### WSeS (single layer): setting the minimum direct gap by strain along a shortest lattice vector under uniaxial stress

Using VASP with PBE, we look for the strain along a shortest lattice vector under uniaxial stress at which the minimum direct gap of WSeS (single layer) comes to 1.62 eV, to within 0.01 eV. Runs are possible only at 0, +0.75, +1.5 and +2.25 %.

Starting at 0 % yields 1.66 eV.

With the first run at a limit of the range and its value too high, the remaining choices all lie on one side. The run at +1.5 % yields 1.58 eV.

From the last two results, a straight line suggests roughly +0.75 %. The nearest choice is +0.75 %, which gives 1.62 eV.

The target of 1.62 eV is met within the tolerance, and the search is complete after three runs.